At which pressure does the mean nearest-neighbour distance of W4MoN5 (Cm) reach 2.181 Å, within 0.001 Å? Calculations with CHGNet 0.3.0 in the chgnet package answer this. The runs are limited to 0, 4, 8 and 12 GPa.

The first run, at 12 GPa, gives 2.171 Å. The current value is too low. The next setting follows from physics, because pressure usually brings the atoms closer together. We choose 4 GPa. It yields 2.183 Å. The results at 4 GPa and 12 GPa bracket the target. So we try 8 GPa, which lies between them. The result is 2.178 Å. Between 4 GPa and 8 GPa the result passes the target of 2.181 Å. Still, neither setting comes within the tolerance. We report 4 GPa, with 2.183 Å, as the closest. The target would be reached at about 5.6 GPa on a straight line between them.